Calculations with PBE in GPAW are run on one candidate at a time to find which of 10 crystals that contain tin has a minimum direct gap of 2.09 eV, within 0.10 eV. The following table lists the candidates together with their volume per atom, which earlier calculations had already provided.

```
candidate,structure,volume per atom (Å³)
Ba3Ti2SnO9,Cmmm,13.6
TiSnPb2O6,I4mm,14.8
RbKSn2I6,P4/mmm,49.3
Sr2HfSnO6,Fm-3m,14.1
Ba2TiSnO6,P4mm,14.0
HfSn3C4,P-43m,16.4
SnPb2TeS2,P3m1,28.8
Zn5SnS6,P3m1,21.9
MgZn2SnO4,C2/m,12.2
HgSnPb4Te6,P-3m1,33.7
```

In earlier results for crystals that contain tin, a smaller minimum direct gap mostly appears together with a larger volume per atom, and the search used this relation to decide which candidates to calculate.

The first candidate is HgSnPb4Te6, which gives 0.62 eV.

Being below the target, this calls for a smaller volume per atom. The next candidate is therefore HfSn3C4, whose volume per atom of 16.4 Å³ leads to 2.14 eV.

With this the search ended, since this crystal meets the target of 2.09 eV, after two runs in total.